# Biaxial strain in the (001) plane needed for a given density in NiAgPt2Si4 (Pm)

This entry records a search for the biaxial strain in the (001) plane at which NiAgPt2Si4 (Pm) attains a density of 9.1 g/cm³ to within 0.1 g/cm³, using r2SCAN in VASP 6.6.1. For this question the available runs cover -1.5, 0, +1.5 and +3 % only.

The first run, at 0 %, gives 9.4 g/cm³. Given that stretching a crystal usually lowers its density, a result that is too high calls for a move toward +3 %. The run there gives 9.1 g/cm³. The value is close enough to the target of 9.1 g/cm³, which ends the search after two runs.